The aim is a Young's modulus of 137 GPa (within 4 GPa) among 8 crystals that contain bismuth. SevenNet-0 calculations in SevenNet treat one candidate at a time. For each candidate, the formation energy from earlier calculations is shown below.

```
candidate,formation energy (eV/atom)
GaIn2BiO6 (R3),-1.5165
AuBi2 (fluorite),-0.0593
GaIn2BiS6 (R3),-0.4386
Sr3Bi4 (Fdd2),-0.7306
GaIn2BiSe6 (R3),-0.3847
YBiO3 (P3m1),-2.3463
Bi4PIO4 (C2/m),-0.8653
LiSn2BiO6 (R3),-1.5907
```

Among crystals that contain bismuth, a higher formation energy has mostly gone with a lower Young's modulus in earlier results. The choice of candidates follows this trend.

The first candidate, GaIn2BiS6, gives a Young's modulus of 43 GPa. Since the value is too low, LiSn2BiO6 is tried next, having a lower formation energy of -1.5907 eV/atom. It yields 136 GPa. Since this agrees with the target of 137 GPa, the search ends with this crystal.